The task: find the biaxial strain in the (0001) plane at which TaSiC2 (P3m1) has a volume per atom of 12.32 Å³, within 0.04 Å³. We use PBEsol in VASP for each run. Only a fixed set of settings can be run: -2.4, -1.2, 0, +1.2 and +2.4 %.

At 0 %, the first run gives 12.13 Å³.

The last value was too low. Since stretching a crystal usually gives it more volume, the right move is toward +2.4 %. The result there is 12.55 Å³.

A straight line through the last two runs reaches the target at about +1.1 %. The nearest available setting is +1.2 %. It gives 12.34 Å³.

Good, that is within the tolerance. No more runs are needed.